For PtSe2 (single layer), the aim is a film height of 2.61 Å, within 0.01 Å, by adjusting the biaxial strain in its plane. Each run is calculated with GFN1-xTB in tblite 0.8.0. No settings other than 0, +1.2, +2.4 and +4.8 % were accessible to the calculations.

Starting at 0 %, the result is 2.71 Å.

The first run, at the extreme end of the available settings, gives a value above the target, so only the settings on one side remain. The next is +2.4 %, which gives 2.60 Å.

This lies within the tolerance, and the search ends after two runs.